# Finding a crystal of chosen electron affinity among sheets that contain sulfur

Calculations with PBE+D3(BJ) in GPAW 26.7.0 are run on one candidate at a time to find which of 10 sheets that contain sulfur has an electron affinity of 5.124 eV, within 0.050 eV.

Earlier calculations give the following band gap for each candidate.

```
candidate                      form  band gap (eV)
Sb2S2O                 single layer          0.302
PtS2                       4 layers          0.376
Bi2S3         turned 180°, S over S          1.021
Mo2SeS3                single layer          1.687
Ga4TeSe2S                  2 layers          1.367
Ga3SeS2                single layer          2.210
ZrHf3Se3S5             single layer          0.638
Bi2Se2S     turned 180°, Se over Bi          0.572
WS3                        3 layers          1.048
NbReWS6                single layer          1.405
```

Earlier results suggest that, within sheets that contain sulfur, the electron affinity is mostly smaller where the band gap is larger. This informs the next choice.

A first calculation, for WS3, gives 4.786 eV.

The result falls short, so a smaller band gap is tried: ZrHf3Se3S5, at 0.638 eV, gives 5.205 eV.

Above target. Next is Bi2S3, whose band gap is larger, at 1.021 eV. It returns 5.095 eV.

The search ends with this crystal, which meets the target after three runs.